I am looking for a crystal among 10 crystals that contain zinc whose band gap is 2.328 eV, within 0.100 eV. Each candidate is calculated in turn with PW91 in Quantum ESPRESSO. The structures used here come from earlier relaxations with PBEsol. For all candidates the mean atomic mass is known in advance:

| candidate | mean atomic mass (u) |
|---|---|
| ZnGa2O4 (spinel) | 38.40 |
| Zn7Se3S4 (R3m) | 58.77 |
| MgZn3S4 (P3m1) | 43.59 |
| LiNbZnO4 (P4_122) | 32.75 |
| CaZn2SbAs (P3m1) | 73.50 |
| Zn5TeSe3S (Imm2) | 72.35 |
| Zn3As2 (Pn-3m) | 69.20 |
| ZnSe (zinc blende) | 72.18 |
| YZnSi (P-62m) | 60.79 |
| Zn2HgSn (F-43m) | 112.52 |

The choice is guided by earlier results for crystals that contain zinc. In these, crystals with a higher mean atomic mass mostly have a smaller band gap.

Starting with Zn5TeSe3S, the band gap is 1.098 eV. That is too low, so the next candidate should have a lower mean atomic mass: MgZn3S4, with 43.59 u. It gives 2.317 eV. So this is the crystal that fits the target of 2.328 eV. The search ends after two runs.